Among 9 crystals that contain titanium, I look for one with an elastic constant C11 of 184 GPa, within 8 GPa, calculating one candidate at a time with PBEsol in the unnamed code. Here is the formation energy for each candidate, as known from earlier calculations.

```json
[
  {"candidate": "TiTa2Ru3", "structure": "P-3m1", "formation energy (eV/atom)": -0.438},
  {"candidate": "Ti3Al3C5", "structure": "P6_3/mmc", "formation energy (eV/atom)": -0.512},
  {"candidate": "Ti6AlInC2", "structure": "P4/mmm", "formation energy (eV/atom)": -0.644},
  {"candidate": "TiAlCu2", "structure": "P4/mmm", "formation energy (eV/atom)": -0.207},
  {"candidate": "TiMoN2", "structure": "P312", "formation energy (eV/atom)": -1.179},
  {"candidate": "Hf4TiN5", "structure": "I4/mmm", "formation energy (eV/atom)": -1.870},
  {"candidate": "CaTiO3", "structure": "cubic perovskite", "formation energy (eV/atom)": -3.184},
  {"candidate": "Ti3Ta3SiGe2", "structure": "P-62m", "formation energy (eV/atom)": -0.586},
  {"candidate": "TiNbRu2", "structure": "P4/mmm", "formation energy (eV/atom)": -0.478}
]
```

Among crystals that contain titanium, a higher formation energy mostly goes with a lower elastic constant C11, according to earlier results. That guides which candidate I try.

My first calculation is for TiNbRu2 and gives 384 GPa. Too high, so I move to a higher formation energy. TiAlCu2 has -0.207 eV/atom and comes out at 184 GPa. That is within the tolerance, so this is the crystal the search was for.